Which biaxial strain in its plane gives PbCl2 (single layer) a band gap of 3.958 eV, to within 0.007 eV? HSE06 runs in VASP 6.6.1 settle this. The geometries come from a prior relaxation with PBEsol. Only the settings 0, +1.5, +3 and +4.5 % are available for runs.

A first run at +1.5 % yields 3.980 eV. The result exceeds the target. A second run, at +4.5 %, shows the direction and gives 3.922 eV. A linear estimate from the last two runs gives about +2.6 %. The next run uses the nearest setting, +3 %, and gives 3.943 eV. Result: no setting qualifies. The neighbours +1.5 % and +3 % bracket 3.958 eV without reaching the tolerance. +3 % is nearer, with 3.943 eV. On a straight line between them, 3.958 eV is reached at about +2.4 %.

The table lists every run, in order of execution.

| strain (%) | band gap (eV) |
|---|---|
| 1.5 | 3.980 |
| 4.5 | 3.922 |
| 3 | 3.943 |